To find the share of Si replaced by Ge at which Si (Ia-3) attains a density of 4.217 g/cm³, within 0.100 g/cm³, we performed a series of PBE calculations with GPAW. Since runs are possible only at 0, 12.5, 50, 87.5 and 100 %, the answer is restricted to these values.

An initial calculation at 12.5 % yields 2.958 g/cm³. Being too low, this result called for a second run to establish the direction of change. At 87.5 %, we obtain 5.173 g/cm³. The straight line defined by the last two results crosses the target at approximately 55 %, so the next run was made at 50 %, the nearest available setting. It yields 4.155 g/cm³. This is close enough to the target of 4.217 g/cm³ to fall within the tolerance, which ended the search.